# Selecting from crystals that contain magnesium by Young's modulus

The search covers 9 crystals that contain magnesium and seeks a Young's modulus of 206 GPa, within 2 GPa, using PET-MAD-S 1.6 in UPET for one candidate after another. Earlier calculations provide the mean nearest-neighbour distance of every candidate. The table shows these values.

| candidate | structure | mean nearest-neighbour distance (Å) |
|---|---|---|
| MgCd2HgSe4 | Cm | 2.617 |
| Mg3Zn5CdSe9 | P31m | 2.487 |
| K2Mg2SbP | P3m1 | 2.904 |
| Ba2MgWO6 | Fm-3m | 2.137 |
| MgSnAsP | R3m | 2.552 |
| MgPb2SeS2 | P3m1 | 2.842 |
| MgCu2SnTe4 | I-4 | 2.637 |
| Mg4Te2SeS | Cm | 2.577 |
| KMg2Ga | F-43m | 3.232 |

Among crystals that contain magnesium, a larger mean nearest-neighbour distance mostly goes with a lower Young's modulus, according to earlier results. The search uses this to choose candidates.

Starting with MgCd2HgSe4, the search obtains 42 GPa. The value is too low, so Ba2MgWO6, with a smaller mean nearest-neighbour distance of 2.137 Å, comes next and gives 205 GPa. This crystal meets the target of 206 GPa, so no further candidate follows.